Task: find the pressure at which the band gap of NaAuRe2O8 (I-4) reaches 1.185 eV, within 0.010 eV. We answer this with PBE calculations in CP2K 2026.2. We did not relax the structures with the same method. The relaxation was done before, with PBEsol. You can run the calculation at 0, 1.5, 3, 4.5 and 6 GPa, but at no other setting.

The first run is at 1.5 GPa. It gives 1.209 eV. The result is above the target. To find the direction, we run at 0 GPa. This gives 1.287 eV. The step made things worse. We switch to 3 GPa, on the other side. This gives 1.145 eV. No setting meets the tolerance. The neighbouring settings 1.5 GPa and 3 GPa give results on either side of 1.185 eV. The better of the two is 1.5 GPa, at 1.209 eV. Linear interpolation puts the target near 2.1 GPa.